At which share of Ge replaced by Li does the lattice parameter a of ScGe2SbTe5 (P3m1) reach 4.2471 Å, within 0.0020 Å? I answered this with rVV10 calculations in the unnamed code. I have 0, 7.14, 12.5 and 25 % to choose from when setting up runs, and nothing in between.

First run: 7.14 %, result 4.2718 Å.
Since the result is too high and I could not yet tell which way to move, I tried 25 %: 4.2466 Å.
That is within the tolerance, so the search ends here.
For exactly 4.2471 Å, interpolation between the runs gives about 24.65 %.